We want the biaxial strain in the (0001) plane at which the band gap of Sc2Ge2Te5 (P-3m1) reaches 0.63 eV, within 0.01 eV. rev-vdW-DF2 calculations in Quantum ESPRESSO answer this. Our data set gives results at -1, 0, +1 and +2 % only.

We start at +2 %. The result is 0.71 eV. The first run used a setting at one end of the range and gave a value that is too high. Only settings on one side remain. The next run therefore uses 0 %, which gives 0.63 eV. The result is within the tolerance, so no further run is needed.